Which of 12 crystals of space group Pa-3 has a bulk modulus of 292 GPa, within 9 GPa? The bulk modulus is calculated with MACE-MPA-0 in MACE, one candidate at a time.

For every candidate, earlier calculations provide the mean nearest-neighbour distance, listed below.

```
candidate	mean nearest-neighbour distance (Å)
IrO2	2.0292
AlAs	2.4525
SnP2	2.3269
TaO2	2.0824
AlSb	2.6801
PtAs2	2.4708
RuO2	2.0194
PtSb2	2.7161
NbO2	2.0950
PtP2	2.2688
AlN	1.8379
AlP	2.3281
```

The choice is guided by a trend seen earlier for crystals of space group Pa-3: those with a larger mean nearest-neighbour distance tend to have a lower bulk modulus.

The first candidate is AlSb, with a bulk modulus of 49 GPa. That is too low, so a crystal with a smaller mean nearest-neighbour distance is next: RuO2, whose mean nearest-neighbour distance is 2.0194 Å. It gives 285 GPa. This crystal fits the target, and the search ends here.